Finding the strain along [100] under uniaxial stress at which NiWMo2 (Cmm2) reaches a target Fermi velocity

For NiWMo2 (Cmm2), the strain along [100] under uniaxial stress giving a Fermi velocity of 4.640 ×10⁵ m/s within 0.006 ×10⁵ m/s is located with PBE calculations in Quantum ESPRESSO. The structures had been relaxed with PBEsol before these calculations. Computations were restricted to -1.6, -0.8, 0, +0.8 and +1.6 %.

A first run at -0.8 % gives 4.673 ×10⁵ m/s.

This exceeds the target, and a single point does not show which way to move. A run at 0 % gives 4.642 ×10⁵ m/s.

The result matches the target of 4.640 ×10⁵ m/s within tolerance, and no further runs are needed.